At what biaxial strain in the (001) plane does Mn2Fe3Ni7 (Fmmm) have an in-plane stress of −4.188 GPa, within 0.400 GPa? This is determined by calculation, using PBEsol in VASP 6.6.1. Runs are limited to -1, -0.5, +0.5 and +1 %, and no intermediate settings are available.

We began at +1 %, which gives 3.848 GPa.

It is known that more stretching needs more tensile stress. As the present value is too high, the next run uses −0.5 %, which returns −2.032 GPa.

On a linear estimate the target lies at roughly −1.05 %, so the next run was at −1 %. It gives −4.118 GPa.

That is close enough to the target, and the search stops at this point.